Adjusting pressure to obtain a given band gap for GeTe (R3m)

Using GPAW 26.7.0 with SCAN, I determine at which pressure the band gap of GeTe (R3m) is 0.24 eV, to within 0.01 eV. The set of settings I can compute is fixed to 0, 1, 2 and 3 GPa, and no other setting can be checked.

Run 1 is at 0 GPa. It gives 0.40 eV.

Because the starting setting was already at the edge of the range and its result was too high, the search can only move in one direction. I take 1 GPa and obtain 0.33 eV.

A straight line through the last two runs reaches the target at about 2.3 GPa. The nearest available setting is 2 GPa, which gives 0.23 eV.

That meets the target of 0.24 eV within the tolerance, and the search ends after three runs.